The task is to find the strain along [111] under uniaxial stress at which the volume per atom of CoSi2 (fluorite) reaches 12.626 Å³, within 0.010 Å³. Calculations with PBEsol in VASP 6.6.1 answer it. The search is limited to -1.2, 0, +1.2 and +2.4 %. Runs cannot be made at any other setting.

The first run is at +1.2 %. It gives 12.563 Å³. The value so far is too low. It is known that stretching a crystal usually gives it more volume. The next setting is therefore +2.4 %. It gives 12.626 Å³. That is close enough to 12.626 Å³. No further runs are needed.